Share of Al replaced by Sc needed for a chosen volume per atom in AlN (P4_2/mnm)

At which share of Al replaced by Sc does the volume per atom of AlN (P4_2/mnm) reach 11.8 Å³, within 0.1 Å³? We answer this with PET-OMat-S+D3(BJ) calculations in UPET 0.3.1. We can only run the calculations at 0, 25, 50 and 75 %.

First run: 75 %, giving 13.7 Å³. The first run used an end setting and gave a value that was too high. Only settings on one side remain. The next is 50 %, which gives 12.8 Å³. A straight line through the last two points gives about 22 %. The nearest available setting is 25 %. It yields 11.8 Å³. That is close enough to 11.8 Å³. The search stops after three runs.

Below is the full list of runs, in the order they were made.

```json
[
  {"share replaced (%)": 75, "volume per atom (Å³)": 13.7},
  {"share replaced (%)": 50, "volume per atom (Å³)": 12.8},
  {"share replaced (%)": 25, "volume per atom (Å³)": 11.8}
]
```